At which pressure does the mean nearest-neighbour distance of Ga2SbAs (P-4m2) come to 2.728 Å, within 0.002 Å? Calculations with PBE in GPAW 26.7.0 are used to answer this. Calculations are available only at the following settings: 0, 1, 2 and 3 GPa.

Starting at 0 GPa, the result is 2.739 Å. As the result to date is too high, and because pressure usually brings the atoms closer together, the search moves to 2 GPa. This gives 2.716 Å. On a straight line through the two latest runs, the target falls at about 1.0 GPa. At 1 GPa, the nearest setting, the value is 2.727 Å. As this falls within the tolerance, the search is complete.